This entry documents a search among 12 crystals of four elements for an effective hole mass of 0.941 mₑ (tolerance 0.060 mₑ), evaluating candidates individually with r2SCAN in the unnamed plane-wave code. The table below lists, for each candidate, the minimum direct gap obtained in earlier calculations.

\begin{tabular}{lr}
\hline
candidate & minimum direct gap (eV) \\
\hline
ZnAlSbSe (R3m) & 0.6 \\
Al4SbAs2P (R3m) & 1.2 \\
LuYTa2O8 (C2) & 4.8 \\
TaPb2BiO6 (I4/m) & 2.2 \\
Hg6TeSe3S2 (P2) & 0.9 \\
LuAlGa2O6 (R3) & 4.4 \\
LaLu2YO6 (P4/mmm) & 1.4 \\
Cu2GePbS4 (I-4) & 1.2 \\
Mg2TaSb3O12 (Cmm2) & 2.7 \\
Al2Au2SeS3 (C2) & 2.6 \\
YV2AlO8 (I-4) & 2.5 \\
AlGaCdSe4 (I-4) & 2.4 \\
\hline
\end{tabular}

The choice of candidate is guided by earlier results for crystals of four elements: where the minimum direct gap is larger, the effective hole mass is mostly larger as well. The search starts with Cu2GePbS4, which gives 0.831 mₑ. Since the result is below target, LaLu2YO6 is chosen for its larger minimum direct gap of 1.4 eV. It gives 0.907 mₑ. The search therefore ends with this crystal, having required two runs in total.